## Finding the biaxial strain in the (11-20) plane that gives AlIn3O6 (R3) a target density

This search asks which biaxial strain in the (11-20) plane gives AlIn3O6 (R3) a density of 6.63 g/cm³, within 0.01 g/cm³. The calculations are done with PBEsol in VASP 6.6.1. Runs can be done at 0, +0.5, +1 and +1.5 %, but not at any setting in between or beyond.

A first calculation at 0 % yields 6.71 g/cm³.

Physics helps here: stretching a crystal usually lowers its density. As the current value is too high, we move to +1 %. The result is 6.63 g/cm³. That falls close enough to 6.63 g/cm³, and the search is done.